Dependence of the electron affinity of BiSbTeSe2 (single layer) on biaxial strain in its plane

At which biaxial strain in its plane does the electron affinity of BiSbTeSe2 (single layer) reach 5.008 eV, within 0.030 eV? PBEsol calculations in GPAW 26.7.0 are used to find out. Runs are available only at -2, -1, 0, +1 and +2 %.

The first run, at −1 %, gives 4.617 eV.
The result is below the target. To learn the direction, a run at +1 % follows, which gives 4.886 eV.
The last two results, joined by a straight line, point to about +1.9 %. We run the nearest available setting, +2 %, and obtain 5.011 eV.
The result matches the target of 5.008 eV within the tolerance, so the search stops after three runs.